# Biaxial strain in the (001) plane and the minimum direct gap of Si3Sn2 (Cm)

This section asks one question. What biaxial strain in the (001) plane gives Si3Sn2 (Cm) a minimum direct gap of 0.51 eV, within 0.01 eV? Runs with r2SCAN in the unnamed plane-wave code settle it. Before these calculations, the structures were relaxed with a different method, PBEsol. The available settings are -1, 0, +1 and +2 %. No others can be used.

At +1 %, the first run yields 0.49 eV.

The result falls short of the target. We need a second point to find the direction. At +2 % we get 0.35 eV.

The last step went the wrong way. Going to -1 % instead gives 0.53 eV.

The runs at -1 % and +1 % bracket the target. So we try 0 %, which lies between them. The result is 0.51 eV.

This meets the target of 0.51 eV within the tolerance. The search ends after four runs.